Selecting from point defects in crystals that contain selenium by change in volume per atom

Using PBE+D3(BJ) in VASP, candidates from 11 point defects in crystals that contain selenium are calculated one after another to find a change in volume per atom of -3.6 %, within 0.2 %. Earlier calculations give the distance to the site's neighbours of each candidate, as listed below.

\begin{tabular}{lrrr}
\hline
candidate & crystal structure & defect & mean distance to neighbours (Å) \\
\hline
TaNbTe2Se2 & P-6m2 & As-doped, cell of 24 atoms & 2.5766 \\
Mo2Te2SeS & P3m1 & 12.5\% Sb & 2.7748 \\
Pt3TeSe5 & P3m1 & 20\% P & 2.4383 \\
WSe2 & P6\_3/mmc & Br-doped, cell of 24 atoms & 2.6250 \\
GaSe & P6\_3/mmc & 25\% Bi, −0.8\% biaxial strain in the (0001) plane & 2.8092 \\
HfTiTe2Se2 & P3m1 & 25\% As & 2.6616 \\
Hf3Se5S & P3m1 & Sn-doped, cell of 36 atoms & 2.6700 \\
WMoSeS3 & P3m1 & 25\% Nb & 2.5006 \\
Pt3Te2Se4 & P3m1 & Nb-doped, cell of 36 atoms & 2.6916 \\
In8Se7S & Pm & 12.5\% Cd & 2.6598 \\
Ga4TeSe2S & P3m1 & N-doped, cell of 32 atoms & 1.9642 \\
\hline
\end{tabular}

The choice draws on earlier results for point defects in crystals that contain selenium: those with a larger distance to the site's neighbours mostly show a larger change in volume per atom.

First in line is HfTiTe2Se2 with 25% As, whose change in volume per atom is -2.9 %.

With the result too high, As-doped TaNbTe2Se2 is chosen for its smaller distance to the site's neighbours of 2.5766 Å. It yields 1.4 %.

The result for As-doped TaNbTe2Se2 moved away from the target, against the rule of thumb, so the distance to the site's neighbours is not all that counts. The search continues. Since the result is above the target, the next candidate has a smaller distance to the site's neighbours. The choice is N-doped Ga4TeSe2S (1.9642 Å), which gives -3.6 %.

Thus the crystal being looked for is found after three runs.